Question for this entry: which of the 11 crystals that contain germanium reaches a minimum direct gap of 1.58 eV (within 0.07 eV)? Each candidate gets its own PBE calculation in CP2K. The crystal structures had been relaxed with PBEsol before these calculations.

I list the known mean atomic mass of every candidate here:

| candidate | structure | mean atomic mass (u) |
|---|---|---|
| TiGe3O8 | Immm | 33 |
| Si2Ge | Cm | 43 |
| Ge2SiN4 | Imma | 33 |
| Si3Ge3N8 | Imm2 | 30 |
| HfSi2GeSn2N8 | Cm | 47 |
| HfSi3Ge2N8 | Cm | 37 |
| HfGeO4 | P-4m2 | 53 |
| MgZnGeO4 | Imma | 32 |
| ZrHfTiGeO8 | I-4 | 43 |
| SiGe | R3m | 50 |
| SiGe5N8 | R-3m | 36 |

From what I have seen before for crystals that contain germanium, the minimum direct gap tends to fall as the mean atomic mass rises. I pick candidates on that basis.

The first candidate is SiGe5N8, and its minimum direct gap comes out as 2.20 eV. Too high. I moved to Si2Ge, whose mean atomic mass is higher (43 u), and got 0.54 eV. The linear estimate from the last two results is a mean atomic mass of about 39 u. The closest remaining candidate is HfSi3Ge2N8, at 37 u, which gives 1.58 eV. Good enough: this crystal meets the target, and it took three runs.